# Finding a crystal with a set Young's modulus among crystals that contain magnesium

I have 13 crystals that contain magnesium to choose from, and I want one with a Young's modulus of 78.63 GPa within 5.00 GPa. I compute the Young's modulus for one candidate at a time, with SevenNet-l3i5+D3(BJ) in SevenNet 0.13.0.

The table below gives the volume per atom of each candidate, as known from earlier calculations.

```
candidate      structure  volume per atom (Å³)
Mg2CdHg2S5         I-4m2                 24.33
MgZnH4O4            C2/m                  8.03
Mg3Zn2CdTe6           Cm                 31.80
MgZnHgTe3         C222_1                 32.05
MgSn3O4             Pmm2                 17.48
MgHgTeSe             R3m                 31.03
MgZn5O6               R3                 12.11
MgZnSe2              R3m                 24.29
Mg6Zn4CdHgO12         P1                 12.82
CaMg2As2           P-3m1                 22.67
MgCdTe2            I-42d                 33.81
Sr3MgO4            Pm-3m                 15.62
Mg2SiGeN4             Pc                 11.20
```

I used a trend from earlier results for crystals that contain magnesium. Those with a larger volume per atom mostly have a lower Young's modulus.

1. First I calculated Mg6Zn4CdHgO12, and the Young's modulus is 93.75 GPa.
2. Since the result is too high, I moved to Sr3MgO4, whose volume per atom is larger at 15.62 Å³. The result is 150.19 GPa.
3. The result for Sr3MgO4 moved away from the target, against the rule of thumb, so the volume per atom is not all that counts. I continue the search. Since the result is too high, I moved to Mg2CdHg2S5, whose volume per atom is larger at 24.33 Å³. The result is 38.14 GPa.
4. Drawing a straight line through the two latest results suggests a volume per atom of roughly 21.18 Å³. The closest remaining crystal is CaMg2As2, at 22.67 Å³, which yields 81.94 GPa.

I therefore ended the search here, since this is the crystal I set out to find.